Calculations with LDA in CP2K were used to find the biaxial strain in the (0001) plane at which Ti3SiC2 (P6_3/mmc) has a volume per atom of 11.58 Å³, within 0.02 Å³. The accessible settings are restricted to 0, +0.8, +1.6 and +2.4 %.

The starting point was 0 %, which gave 11.46 Å³. So far the result is too low. It is known that stretching a crystal usually gives it more volume. The search therefore moves to +1.6 %. There the value is 11.72 Å³. Drawing a straight line through the last two results gives about +0.74 % for the target. The closest setting available, +0.8 %, gave 11.59 Å³. This meets the tolerance. In total, the search required three runs.